Target: a transverse speed of sound of 2.279 km/s, within 0.040 km/s. Candidates: 12 crystals of space group Cmc2_1. Each is calculated in turn with MACE-MPA-0+D3(BJ) in MACE. Known mean atomic masses of the candidates:

| candidate | mean atomic mass (u) |
|---|---|
| Ti2N2O | 27.95 |
| Zn2CdTe3 | 104.33 |
| Li2AgI3 | 83.74 |
| In3As2P | 87.55 |
| Na2GeS3 | 35.80 |
| Hf2GeN2O3 | 63.20 |
| In3SbAs2 | 102.68 |
| Li2SnS3 | 38.13 |
| RbKS3 | 44.15 |
| GeSb2O5 | 49.52 |
| Li2GeS3 | 30.45 |
| MgZnCdO3 | 41.68 |

Earlier results cover crystals of space group Cmc2_1. Within this group, the transverse speed of sound is mostly lower when the mean atomic mass is higher. This trend guides the next choice.

The first calculation is for In3As2P. The result is 2.174 km/s. Too low. The next pick is Li2AgI3, whose mean atomic mass is lower, at 83.74 u. It gives 0.936 km/s. The rule of thumb fails for Li2AgI3. Its result lies further from the target. Other factors besides the mean atomic mass matter. Since the value is too low, Li2GeS3 follows. Its mean atomic mass of 30.45 u is lower. The calculation gives 2.471 km/s. The target should lie near a mean atomic mass of 37.12 u, by a straight line through the last two results. Li2SnS3 has 38.13 u, the nearest value left. The calculation gives 2.279 km/s. This is the crystal looked for. The search concludes.